**Locating a crystal with a specified lattice parameter c among crystals of space group Amm2 that contain phosphorus**

Target: a lattice parameter c of 11.25 Å, within 0.01 Å, among 8 crystals of space group Amm2 that contain phosphorus. Candidates are calculated sequentially with WC in GPAW 26.7.0.

The table below gives the known mean atomic mass of every candidate.

```
candidate    mean atomic mass (u)
Al2GaInP4                    45.3
In4SbP3                      84.2
Al4SbP3                      40.3
Al4As3P                      45.5
Ga2In2AsP3                   67.1
Ga4SbP3                      61.7
Ga4As3P                      66.8
AlGaIn2AsP3                  61.8
```

The choice of candidate is guided by earlier results for crystals of space group Amm2 that contain phosphorus: in these, the mean atomic mass and lattice parameter c mostly rise together, so a higher mean atomic mass points to a larger lattice parameter c.

The search starts with Al2GaInP4. Its lattice parameter c comes out at 11.12 Å. The result lies below the target. We therefore move to a higher mean atomic mass and try Al4As3P (45.5 u), which gives 11.25 Å. This crystal meets the target of 11.25 Å, which concludes the search after two runs.